The task is to find, among 14 crystals that contain carbon, a crystal with a mean nearest-neighbour distance of 1.895 Å. The tolerance is 0.010 Å. The calculations use PET-MAD-S 1.6 in UPET 0.3.1, one candidate at a time. For every candidate, the mean atomic mass is known beforehand. The following table gives it.

| candidate | structure | mean atomic mass (u) |
|---|---|---|
| NbWSiC | Pmm2 | 79 |
| TaW3C2N2 | Cm | 98 |
| Si5GeC4 | R3m | 26 |
| MoC | P6_3mc | 54 |
| ZrSiC2 | Pmc2_1 | 36 |
| GeSn3C2 | Cmc2_1 | 75 |
| Ru2MoCN2 | P3m1 | 56 |
| LuYB4C4 | P4/m | 36 |
| Si6SnC7 | R3m | 27 |
| Si3PbC4 | Cm | 42 |
| Ti4TaC2N3 | R3m | 44 |
| NbMo3C2N2 | Pm | 54 |
| Hf2TiTaNbC5 | Imm2 | 74 |
| SiSnC | Cm | 53 |

We use a rule from earlier results for crystals that contain carbon. In these crystals, the mean nearest-neighbour distance mostly rises with the mean atomic mass. So a higher mean atomic mass points to a larger mean nearest-neighbour distance.

1. The search begins with Si3PbC4, which gives 1.930 Å.
2. Since the result is too high, the next candidate has a lower mean atomic mass. It is ZrSiC2, whose mean atomic mass is 36 u. The calculation gives 1.958 Å.
3. The value for ZrSiC2 went away from the target. This contradicts the rule of thumb. The mean atomic mass is only part of the picture. The search goes on from here. Since the result is too high, the next candidate has a lower mean atomic mass. It is Si6SnC7, whose mean atomic mass is 27 u. The calculation gives 1.897 Å.

This crystal meets the target within the tolerance. No further candidates are needed.